**Search for the pressure that yields a specified change in volume per atom in Al2PBr (R-3m)**

Runs at different values of the pressure were performed with LDA in SIESTA in order to bring the change in volume per atom of Al2PBr (R-3m) to −1.2 %, within 0.2 %. Runs are possible at 0.5, 1, 1.5 and 2 GPa only, and no other settings were considered.

At 1.5 GPa, a value of −2.5 % is obtained. With the value too low and the direction of change not yet known, a second setting, 2 GPa, is tried. This gives −3.3 %. The last two runs define a straight line that meets the target near 0.69 GPa. The closest setting that can be used is 0.5 GPa, which gives −0.9 %. As the results at 0.5 GPa and 1.5 GPa lie on opposite sides of the target, 1 GPa is tried next, yielding −1.7 %. Between the neighbouring settings 0.5 GPa and 1 GPa, the calculated values enclose the target of −1.2 %, yet neither is close enough to it. Of the two, 0.5 GPa is closer, giving −0.9 %. The target is estimated by linear interpolation to be reached near 0.69 GPa.

All runs described above are listed in the following table in the order in which they were performed.

| pressure (GPa) | change in volume (%) |
|---|---|
| 1.5 | −2.5 |
| 2 | −3.3 |
| 0.5 | −0.9 |
| 1 | −1.7 |